We look for a crystal with a surface energy of 0.20 J/m², within 0.03 J/m², among 10 films with (010) faces, calculating one candidate after another with PBE in SIESTA. Previous calculations supply the mean nearest-neighbour distance of all the candidates, gathered in the table below.

| candidate | crystal structure | film | mean nearest-neighbour distance (Å) |
|---|---|---|---|
| PtIrO4(010) | Cmmm | 6.5 Å | 1.984 |
| Nb2SnS(010) | Imm2 | 7.1 Å | 2.576 |
| Li2PdO2(010) | Immm | 3.8 Å | 1.960 |
| Sr2HfO4(010) | Pbam | 15.5 Å | 2.204 |
| BaSrCuO3(010) | Imm2 | 8.1 Å | 2.150 |
| MgMnS2(010) | Cm | 5.5 Å | 2.424 |
| VO2(010) | Pnma | 5.8 Å | 1.783 |
| Ca3Au(010) | Pnma | 9.7 Å | 3.049 |
| Ta2O5(010) | Pmmn | 19.7 Å | 1.922 |
| NiSi(010) | Pnma | 5.1 Å | 2.282 |

Looking at earlier results for films with (010) faces, a larger mean nearest-neighbour distance generally comes with a higher surface energy. This trend, limited to films with (010) faces, shapes the search.

1. First up is NiSi(010): its surface energy comes out at 1.95 J/m².
2. That is too high, so the next candidate should have a smaller mean nearest-neighbour distance: VO2(010), with 1.783 Å. It gives 0.21 J/m².

That settles it: this is the crystal that meets the target of 0.20 J/m².